We have 11 crystals of three elements. We want one with a band gap of 0.53 eV, give or take 0.10 eV. Each candidate is calculated in turn with LDA in Quantum ESPRESSO. The atomic positions and cells had already been relaxed with r2SCAN. The mean atomic mass is available for all candidates:

```
candidate         mean atomic mass (u)
LaRh3B2 (P6/mmm)                  78.2
Zr3SnO8 (I-42m)                   43.4
V2Zn3O8 (Cmce)                    32.8
AlIn2N3 (Cc)                      49.8
Si3Sn3N8 (Pm)                     39.5
VCu3S4 (I-42m)                    46.2
Li2InAg (F-43m)                   59.1
GaInN2 (Pmc2_1)                   53.1
MgCdSe2 (P-3m1)                   73.7
CoCuSn2 (P-3m1)                   90.0
SiGeO4 (P-42_1m)                  27.5
```

Earlier results on crystals of three elements help here. Where the mean atomic mass is higher, the band gap is mostly smaller. The next candidate is chosen on this basis. We start with V2Zn3O8. The result is 2.64 eV. We are above the target. We pick a crystal with a higher mean atomic mass. That is Li2InAg, with 59.1 u, and it gives 0.00 eV. The linear estimate from the last two results is a mean atomic mass of about 53.8 u. Among the remaining candidates, GaInN2 is nearest, with 53.1 u. The result is 0.48 eV. This is the crystal we wanted. No further candidates are needed.